### Matching a wanted Debye temperature within crystals of space group I4mm

Among 9 crystals of space group I4mm, the workflow searches for one with a Debye temperature of 516.34 K within 6.00 K. The Debye temperature is obtained from PET-OMat-S calculations in UPET, one candidate at a time. Before the search begins, the mean nearest-neighbour distance of each candidate is taken from earlier calculations and listed in the table that follows.

```
candidate     mean nearest-neighbour distance (Å)
Ta2V2Si4As3P                                 2.56
VAlMo                                        2.64
HfTaWC3                                      2.21
TiTaWC3                                      2.14
Ti2Ta2VN5                                    2.11
CoIrRu                                       2.59
Zr3Hf2CN4                                    2.27
HfTi2C2N                                     2.13
NdIrGe3                                      2.59
```

For crystals of space group I4mm, earlier results indicate that the Debye temperature is mostly lower where the mean nearest-neighbour distance is larger. The search uses this to decide which candidate to try.

The first calculation is for Ti2Ta2VN5. Its Debye temperature comes out as 567.36 K.

The last result exceeds the target, so HfTaWC3 is calculated next, with a larger mean nearest-neighbour distance of 2.21 Å. It gives 516.86 K.

This value matches 516.34 K within the tolerance, so this crystal is the one that was looked for.